### Finding the biaxial strain in the (001) plane that gives SiO2 (rutile) a chosen density

For SiO2 (rutile), we want the biaxial strain in the (001) plane that gives a density of 3.952 g/cm³ within 0.020 g/cm³. Calculations with PET-OMat-S in UPET settle this. Only the settings -3, -1.5, 0, +1.5 and +3 % are available for runs.

At -1.5 %, the first result is 4.223 g/cm³.

The value so far is too high. Since stretching a crystal usually lowers its density, the next run uses +1.5 %, which gives 4.039 g/cm³.

A straight line through the two latest results hits the target at about +2.9 %. The closest setting is +3 %, with a result of 3.947 g/cm³.

That is close enough to the target of 3.952 g/cm³, and the search stops.